At which pressure does the mean nearest-neighbour distance of ScGaN2 (R-3m) come to 2.152 Å, within 0.005 Å? We answer this with PET-OMat-S calculations in UPET 0.3.1. Calculations are available only at 0, 4, 8 and 16 GPa.

The calculation at 0 GPa, the starting point, gives 2.190 Å. It is known that pressure usually brings the atoms closer together. As the result was too high, the search moved to 8 GPa and obtained 2.161 Å. We continue in the same direction to 16 GPa, since the previous step did not go far enough. This gives 2.136 Å. Although 2.152 Å falls between the results for the adjacent settings 8 GPa and 16 GPa, neither lies within the tolerance. The closest result is 2.161 Å, from 8 GPa. A linear estimate between the two places the target at about 10.9 GPa.

The runs described above are listed below in the order in which they were made.

| pressure (GPa) | mean nearest-neighbour distance (Å) |
|---|---|
| 0 | 2.190 |
| 8 | 2.161 |
| 16 | 2.136 |